We search 12 crystals that contain magnesium for a Young's modulus of 13.4 GPa within 2.0 GPa. The Young's modulus of each candidate is calculated separately with PET-OMat-S in UPET. Previous calculations give the mean nearest-neighbour distance of all candidates. They are shown in the following table.

```
candidate      structure  mean nearest-neighbour distance (Å)
SrYMg4            P6_3mc                                 3.24
Mg2ZnCdTe4          P3m1                                 2.78
MgZn3Se4            P3m1                                 2.49
MgAl2Se2S2            C2                                 2.35
MgCd2Co3O6            Cm                                 2.03
CaMg2N2            P-3m1                                 2.23
MgZn2SeS2           P3m1                                 2.39
Mg2GaAgSe4         I-42m                                 2.51
MgCdSeS               Cm                                 2.53
MgCd2HgS4          I-42m                                 2.51
Mg2CdBi2           P-3m1                                 3.05
MgMnBi      half-Heusler                                 2.86
```

Among crystals that contain magnesium, a larger mean nearest-neighbour distance mostly goes with a lower Young's modulus. This is known from earlier results. We use it to choose the next candidate.

Starting with MgCdSeS, the result is 44.8 GPa. Too high a result calls for a larger mean nearest-neighbour distance. The candidate Mg2ZnCdTe4, at 2.78 Å, gives 36.9 GPa. Since the value is too high, Mg2CdBi2 is taken next for its larger mean nearest-neighbour distance of 3.05 Å. The result is 14.8 GPa. This value is within the tolerance. The search ends with this crystal, after three runs.